12 crystals of three elements. Looking for a maximum zone-centre phonon frequency without LO shift of 556.65 cm⁻¹ (within 20.00 cm⁻¹). One calculation per candidate, PET-OMAD-S in UPET 0.3.1.

Known from earlier runs: the mean nearest-neighbour distance of each candidate. See the table.

```
candidate          mean nearest-neighbour distance (Å)
Al3Cu2Ag (P2/m)                                  2.591
LaYS3 (P3m1)                                     2.775
Si2Ge3Sn (Pmn2_1)                                2.420
HfNb2N3 (P4/mmm)                                 2.168
MgSn2Br6 (P-31m)                                 2.750
HfTiGe2 (R-3m)                                   2.593
GaIn2As3 (Imm2)                                  2.517
Ga2TeS (R-3m)                                    2.712
YInPd2 (Heusler)                                 2.896
GeSn3C2 (I-4m2)                                  2.283
PdPtS2 (Pmm2)                                    2.305
Si8GeC (Imm2)                                    2.245
```

For crystals of three elements, a larger mean nearest-neighbour distance mostly goes with a lower maximum zone-centre phonon frequency without LO shift. That is from earlier results. We use it to pick the next candidate.

1. First candidate: LaYS3. Maximum zone-centre phonon frequency without LO shift: 275.74 cm⁻¹.
2. Under target, so smaller mean nearest-neighbour distance next. Candidate PdPtS2, mean nearest-neighbour distance 2.305 Å. Result: 443.47 cm⁻¹.
3. Too low a result points to a smaller mean nearest-neighbour distance, and HfNb2N3, at 2.168 Å, is calculated next, yielding 628.31 cm⁻¹.
4. From the last two results, a straight line points to a mean nearest-neighbour distance of about 2.221 Å. Ran Si8GeC (2.245 Å): 569.57 cm⁻¹.

The crystal we looked for is found. The search ends.